In this example we had 12 films with (11-20) faces that contain selenium and wanted to find one with an electron affinity of 3.741 eV, within 0.040 eV. We calculated the electron affinity with PBE0@PBE in GPAW, one candidate at a time. We did not relax the structures in this step. They had already been relaxed with PBEsol. Earlier calculations had given us the band gap for each candidate. The table below lists them.

| candidate | crystal structure | film | band gap (eV) |
|---|---|---|---|
| CdSe(11-20) | wurtzite | 8.6 Å | 3.062 |
| Ge3TeSeS(11-20) | P3m1 | 5.9 Å | 1.591 |
| Pb2SeS(11-20) | R-3m | 8.5 Å | 2.374 |
| Cd2SeS(11-20) | P3m1 | 8.4 Å | 3.292 |
| MgZnSeS(11-20) | P3m1 | 7.9 Å | 4.416 |
| Ge2SnTe2Se(11-20) | P3m1 | 6.3 Å | 1.319 |
| MgZnSe2(11-20) | R3m | 4.1 Å | 4.426 |
| Zn3TeSeS(11-20) | P3m1 | 8.1 Å | 3.517 |
| ZnHgSeS(11-20) | R3m | 4.1 Å | 3.387 |
| MgZn2SeS2(11-20) | P3m1 | 5.9 Å | 4.304 |
| MgGeSe3(11-20) | R3c | 6.6 Å | 2.894 |
| BeCdSeS(11-20) | R3m | 5.8 Å | 3.902 |

Our choice was guided by earlier results for films with (11-20) faces that contain selenium. In those, a larger band gap had mostly come with a smaller electron affinity. Our first calculation was for MgZnSe2(11-20), which gave 2.754 eV. We were below the target. Following the rule of thumb, we tried Pb2SeS(11-20), whose band gap of 2.374 eV is smaller. The result was 2.976 eV. The last value was too low, so we looked for a smaller band gap. With 1.319 eV, Ge2SnTe2Se(11-20) fit, and it gave 3.796 eV. Using a linear estimate from the last two results, we expected the target at a band gap of about 1.390 eV. Among the remaining candidates, Ge3TeSeS(11-20) was nearest, at 1.591 eV. It gave 3.719 eV. Its result fell within the tolerance of the target, and we ended the search after four runs.